# Screening crystals of space group P4mm by lattice parameter a

9 crystals of space group P4mm are candidates. Target lattice parameter a: 3.897 Å, within 0.005 Å. Each is calculated in turn with PBE+D3(BJ) in ABINIT 10.8.3.

Mean atomic mass, already known, for each candidate:

| candidate | mean atomic mass (u) |
|---|---|
| As2IBrO2 | 65 |
| Sb2IBrO2 | 80 |
| Bi2IBrO2 | 109 |
| AuSbS2 | 96 |
| ZnSnO2 | 54 |
| MgSnO2 | 44 |
| InBiO2 | 89 |
| HgBiO2 | 110 |
| GaCuO2 | 41 |

For crystals of space group P4mm, earlier results link a higher mean atomic mass mostly to a larger lattice parameter a, which guides the next choice.

Beginning with As2IBrO2, the result is 3.634 Å.

The result is too low, so InBiO2 follows, its mean atomic mass higher at 89 u. Result 3.894 Å.

3.894 Å for InBiO2 meets the target of 3.897 Å, after two runs.